# Finding the biaxial strain in the (001) plane that gives MnO2 (Pnma) a chosen density

For MnO2 (Pnma), the density should reach 4.67 g/cm³, within 0.01 g/cm³. The task is to find the biaxial strain in the (001) plane at which this happens. Each run is a PBE calculation in VASP 6.6.1. We were limited to runs at -3, -1.5, 0, +1.5 and +3 %.

The search begins at +3 %. Here the result is 4.62 g/cm³. So far the result is too low. Since stretching a crystal usually lowers its density, the next setting should be +1.5 %. The run with +1.5 % gives 4.67 g/cm³. This value is close enough to 4.67 g/cm³. No further runs are needed.